At which share of Sn replaced by Pb does the lattice parameter b of Si3Ge2Sn3C4 (Cm) come to 10.5083 Å, within 0.0200 Å? Calculations with PBEsol in VASP give the answer. Keep in mind that runs exist for 0, 33.3, 66.7 and 100 % only.

The search begins with a run at 66.7 %. The result is 10.1671 Å.
Too low. Since one point says nothing about the direction, we make a second run at 0 %, which gives 10.5060 Å.
This meets the target within the tolerance. In total the search took two runs.